# Selecting from crystals of four elements by longitudinal speed of sound

Using PBE in the unnamed code, the longitudinal speed of sound is calculated for candidates from 13 crystals of four elements in turn until one lies within 0.2 km/s of 6.2 km/s.

The following values of the volume per atom come from earlier calculations on the candidates.

| candidate | volume per atom (Å³) |
|---|---|
| BaSnSO2 (P4/mmm) | 18.5 |
| BaSrHf2O6 (P4/mmm) | 14.6 |
| NbCu3Se3S (R3m) | 22.8 |
| Sc2AsPO8 (I-4m2) | 11.4 |
| K2Au2GeSe4 (Fddd) | 29.8 |
| AlGa2As2P (Pm) | 22.7 |
| Al6CoNi3Ru2 (Cmmm) | 12.5 |
| AlGaIn2O6 (P-6m2) | 11.6 |
| Sr2HfTiO6 (Amm2) | 13.5 |
| LaGaB2O6 (R3) | 12.0 |
| K4GeCS6 (P-62m) | 29.3 |
| La2YAl3O9 (P-3m1) | 10.8 |
| Sc4SeS2O3 (C2) | 16.5 |

The candidates are crystals of four elements. For such crystals of four elements, earlier results link a larger volume per atom with a lower longitudinal speed of sound in most cases. The choice relies on this link. The search starts with K4GeCS6, which gives 3.6 km/s. The value falls short of the target, so the search moves to a smaller volume per atom. BaSnSO2, at 18.5 Å³, gives 5.3 km/s. On a linear estimate, the target corresponds to a volume per atom of about 12.8 Å³. Among the candidates not yet tried, Al6CoNi3Ru2 is closest with 12.5 Å³. Its result is 6.7 km/s. Joining the two most recent results by a straight line indicates a volume per atom of about 14.6 Å³. Among those left, BaSrHf2O6 (14.6 Å³) lies nearest and gives 6.1 km/s. The result matches the target of 6.2 km/s within the tolerance, so this crystal is the one sought.